Si (P6_3/mmc): the share of Si replaced by C that gives a chosen Debye temperature

This section asks which share of Si replaced by C gives Si (P6_3/mmc) a Debye temperature of 1149.4 K, within 90.0 K, and answers it with Tersoff calculations in LAMMPS. Calculations can be done at 0, 25, 50, 75 and 100 % and at no other setting.

The search begins at 25 %, with a result of 772.7 K. With the value too low and the direction unknown after one run, the next run is at 75 %. It yields 1903.7 K.

By a linear estimate from the last two runs, the target lies at about 42 %. The next run is at 50 %, the nearest available setting, and gives 1135.3 K. With this value the target of 1149.4 K is met, and no further run is needed.